For CaC2 (I4/mmm), the pressure is sought at which the volume per atom comes to 14.4 Å³, with a tolerance of 0.1 Å³. The runs are PBEsol calculations performed in VASP 6.6.1. Calculations can be carried out only at 0, 5, 10 and 15 GPa.

A first calculation at 0 GPa gives 15.5 Å³.

The current value is too high. It is known that pressure lowers the volume per atom. The search therefore moves to 10 GPa, which yields 13.6 Å³.

From a linear estimate based on the last two runs, the target lies at about 5.8 GPa. The next run is therefore made at 5 GPa, the nearest available setting, and gives 14.4 Å³.

Since this is within the tolerance, the search terminates here, having required three runs.

For reference, the runs described above are tabulated below in the sequence in which they were carried out.

```json
[
  {"pressure (GPa)": 0, "volume per atom (Å³)": 15.5},
  {"pressure (GPa)": 10, "volume per atom (Å³)": 13.6},
  {"pressure (GPa)": 5, "volume per atom (Å³)": 14.4}
]
```